Which of 8 films that contain aluminium has a band gap of 0.36 eV, to within 0.08 eV? We calculate the band gap for one candidate at a time, using PBE in VASP. From earlier calculations we already know the mean nearest-neighbour distance of each candidate:

| candidate | crystal structure | film | mean nearest-neighbour distance (Å) |
|---|---|---|---|
| AlN(0001) | P6_3/mmc | 8.4 Å | 1.9135 |
| Al3Ga2InSb6(10-10) | P31m | 6.7 Å | 2.6876 |
| AlGa4As5(11-20) | R3m | 8.1 Å | 2.4686 |
| Al7Cu(11-20) | R-3m | 7.1 Å | 2.6905 |
| Al4Ni3(001) | C2/m | 9.1 Å | 2.3984 |
| AlAs(110) | zinc blende | 8.0 Å | 2.4565 |
| TiAl2(010) | Cmmm | 12.1 Å | 2.7291 |
| Al5As4P(11-20) | R3m | 4.0 Å | 2.3844 |

Earlier results for films that contain aluminium show that those with a larger mean nearest-neighbour distance mostly have a smaller band gap. We use this to guide our choice. Our first calculation is for AlN(0001), and it gives 3.29 eV. Too high. Following the rule of thumb, we move to a larger mean nearest-neighbour distance and try Al7Cu(11-20) (2.6905 Å), which gives 0.00 eV. A straight line through the last two results puts the target at a mean nearest-neighbour distance of about 2.6055 Å. Of the crystals left, Al3Ga2InSb6(10-10) comes nearest, with 2.6876 Å, and it gives 0.54 eV. Let us take stock after three runs. The results and the rule we followed both point to mean nearest-neighbour distance between 2.6876 Å and 2.6905 Å for the crystal we are looking for. Unfortunately, no untried candidate lies in that window, and so we stop. For the record, Al3Ga2InSb6(10-10) came closest, with 0.54 eV.